The goal is a work function of 5.24 eV, within 0.03 eV, and the candidates are 12 films that contain zinc. Calculations with PBE in GPAW 26.7.0 are done for one candidate at a time.

Earlier calculations give the mean nearest-neighbour distance of each candidate, as listed below.

| candidate | crystal structure | film | mean nearest-neighbour distance (Å) |
|---|---|---|---|
| ZnCd(11-20) | – | 9 Å, Cd at the surface | 2.73 |
| ZnHg2(0001) | – | 7 Å, Hg at the surface | 2.63 |
| ZnO(110) | rock salt | 9.2 Å | 2.06 |
| Zn2Ga9Sn(010) | – | 8 Å, Zn at the surface | 2.61 |
| ZnGa4PtSi4(010) | – | 12 Å, Si at the surface | 2.47 |
| MgZn(001) | C2/m | 4.6 Å | 2.78 |
| ZrHfZn2(110) | P4mm | 4.3 Å | 2.79 |
| ZnCu(110) | CsCl type | 6.3 Å | 2.55 |
| MnZnPd2(110) | Pmmm | 6.7 Å | 2.64 |
| ZnInNiSb(11-20) | P3m1 | 8.5 Å | 2.55 |
| ZnGa8Pt(010) | C222 | 5.8 Å | 2.60 |
| ZnRh2Bi(10-10) | – | 7 Å, Zn at the surface | 2.61 |

In earlier results for films that contain zinc, the mean nearest-neighbour distance and the work function mostly move in opposite directions, so that a larger mean nearest-neighbour distance tends to mean a smaller work function. The candidates are picked with this in mind. First, ZnRh2Bi(10-10) is calculated, giving 4.63 eV. Since the value is too low, the next choice is ZnGa4PtSi4(010), with a smaller mean nearest-neighbour distance of 2.47 Å. The result is 4.51 eV. Contrary to the rule of thumb, ZnGa4PtSi4(010) moved the result further from the target. This shows that the mean nearest-neighbour distance is not all that matters. We continue. Since the value is too low, the next choice is ZnO(110), with a smaller mean nearest-neighbour distance of 2.06 Å. The result is 5.22 eV. With this result, the search for a crystal near 5.24 eV is complete.